The task is to find, among 15 crystals that contain sulfur, a crystal with an elastic constant C11 of 82 GPa, within 1 GPa. Candidates are calculated one after another with PBE in VASP 6.6.1.

Earlier calculations give the mean nearest-neighbour distance for each candidate, as shown below.

```
candidate           mean nearest-neighbour distance (Å)
Hf2As2S (P-3m1)                                   2.630
Cd4TeSe2S (P3m1)                                  2.667
CdS (wurtzite)                                    2.568
Zr3PtS8 (R-3m)                                    2.498
ZnHgS2 (R3m)                                      2.417
Cu4SO (P-43m)                                     1.914
ZnBeCdS3 (P3m1)                                   2.263
BeCdSeS (P3m1)                                    2.309
Ti3PtS8 (R-3m)                                    2.426
Cd5Te2SeS2 (I-4m2)                                2.684
CdS2 (Pa-3)                                       2.303
Hf3PtS8 (R-3m)                                    2.487
BaNa2S2 (P-3m1)                                   2.909
ZnS2 (Pa-3)                                       2.234
Zn5Te2SeS2 (I-4m2)                                2.485
```

The choice is guided by earlier results for crystals that contain sulfur, which show that those with a larger mean nearest-neighbour distance mostly have a lower elastic constant C11. The calculation for Cu4SO, the first candidate, yields 93 GPa. The value is above the target, which points to a larger mean nearest-neighbour distance. Accordingly, ZnS2 (mean nearest-neighbour distance 2.234 Å) is calculated and gives 99 GPa. This departs from the rule of thumb: ZnS2 lies further from the target. The mean nearest-neighbour distance is thus not the only factor, and the search proceeds. Since the value lies above the target, Zr3PtS8 follows, with its larger mean nearest-neighbour distance of 2.498 Å. It yields 81 GPa. This crystal is therefore the one that was sought, and the search ends here.